For Rh (fcc), the Debye temperature depends on pressure. The aim is a value of 554.3 K, within 2.0 K. The calculations are done with PBEsol in VASP. The settings at which a calculation may be performed are restricted to 0, 5, 10, 15 and 20 GPa.

The first run is at 0 GPa. It gives 516.9 K. An end setting was tried first, and the value was too low. The remaining settings all lie on one side of it. Next comes 5 GPa, which gives 530.4 K. The last two runs give a straight line. That line hits the target at roughly 13.9 GPa. So the next run is at 15 GPa. It yields 555.0 K. The target is met within the tolerance. That ends the search after three runs.